Required thickness of a film with (11-20) faces for a target ionisation energy in AlGa3Sb4 (P3m1)

Task: find the thickness of a film with (11-20) faces at which the ionisation energy of AlGa3Sb4 (P3m1) reaches 4.980 eV, within 0.020 eV. Calculations use PBEsol in GPAW 26.7.0. We can run at 4.3, 6.5, 8.6 and 10.8 Å and at no other setting.

We begin at 4.3 Å and get 5.193 eV.

Run one was made at an extreme setting and came out too high. That leaves settings on one side only. 6.5 Å is next, with a result of 4.992 eV.

The target was 4.980 eV. This result is within the tolerance, so the search stops.